### Target volume per atom of AgBr (rock salt): scan over pressure

Calculations with r2SCAN in VASP were run for AgBr (rock salt) to find the pressure giving a volume per atom of 23.52 Å³, within 0.10 Å³. Only the settings 0, 1.5, 3 and 6 GPa were accessible to the calculations.

At 0 GPa, the first calculation gave 24.17 Å³. The result was too high, and it is known that pressure lowers the volume per atom. The search therefore moved to 3 GPa, which gave 22.85 Å³. From the last two runs, a linear estimate placed the target near 1.5 GPa. We used the closest available setting, 1.5 GPa, and obtained 23.46 Å³. That result was close enough to 23.52 Å³, so the search stopped after three runs.